Matching a target Debye temperature across crystals of space group Cmmm

We search 10 crystals of space group Cmmm for one with a Debye temperature of 317 K, within 10 K, and calculate each candidate in turn with MACE-MPA-0 in MACE 0.3.16. We start from the volume per atom of each candidate, which earlier calculations provide. These values appear in the table below.

| candidate | volume per atom (Å³) |
|---|---|
| WMoO6 | 15.6 |
| ZrGe3O8 | 10.6 |
| Ba2SrZr2SnO9 | 14.9 |
| Mg3ZnO4 | 9.8 |
| BaSr2Sn3O9 | 14.1 |
| GePbO4 | 12.1 |
| Mn3Zn2Au | 14.7 |
| TiWSi4 | 13.4 |
| Hf3TiGe4 | 19.1 |
| TaNbW4 | 16.7 |

Earlier results for crystals of space group Cmmm show that those with a larger volume per atom mostly have a lower Debye temperature. We use this to guide the choice.

For GePbO4, the first candidate, we get 448 K.

Too high, so we pick Mn3Zn2Au, with a larger volume per atom of 14.7 Å³, and get 313 K.

So this crystal is the one we look for, found after two runs.